**Which biaxial strain in the (11-20) plane gives Mg4Ta2O9 (P-3c1) the desired density**

For Mg4Ta2O9 (P-3c1), we search for the biaxial strain in the (11-20) plane that gives a density of 6.144 g/cm³ within 0.020 g/cm³. The runs use PET-OMat-S in UPET 0.3.1. Calculations are available only at -1.5, 0, +1.5 and +3 %.

A first run at +3 % yields 5.782 g/cm³. So far the value is too low. The next setting is +1.5 %, chosen because stretching a crystal usually lowers its density. It gives 5.894 g/cm³. A linear estimate from the last two runs gives about −1.8 %. We run at −1.5 %, the closest setting, and obtain 6.131 g/cm³. This value is close enough to 6.144 g/cm³. The search is complete after three runs.